Adjusting biaxial strain in the (0001) plane to reach a target minimum direct gap for Mo2Te3Se (P3m1)

I want the biaxial strain in the (0001) plane that brings the minimum direct gap of Mo2Te3Se (P3m1) to 0.78 eV, within 0.01 eV, and I find it through LDA calculations in PySCF. I took the structures from an earlier relaxation with rev-vdW-DF2. Runs are possible at -1, -0.5, 0, +0.5 and +1 %, and at no settings outside this list.

Starting at 0 %, I get 0.82 eV. Too high so far. I need a second point to see the direction, and the run at +0.5 % gives 0.78 eV. This result is close enough to the target of 0.78 eV, and I end the search after two runs.